### Finding the biaxial strain in the (001) plane that gives Ti3SiO8 (C2/m) a chosen volume per atom

Using PET-OMat-S+D3(BJ) in UPET, we look for the biaxial strain in the (001) plane at which Ti3SiO8 (C2/m) has a volume per atom of 9.62 Å³, give or take 0.02 Å³. The workflow can run calculations only at -2, -1, 0, +1 and +2 %.

Our first setting is 0 %. The result is 9.81 Å³. The next run uses −2 %. It was chosen because the value so far is too high and because stretching a crystal usually gives it more volume. The result is 9.62 Å³. Since this is close enough to 9.62 Å³, within the tolerance, no further runs are needed. The search took two runs in total.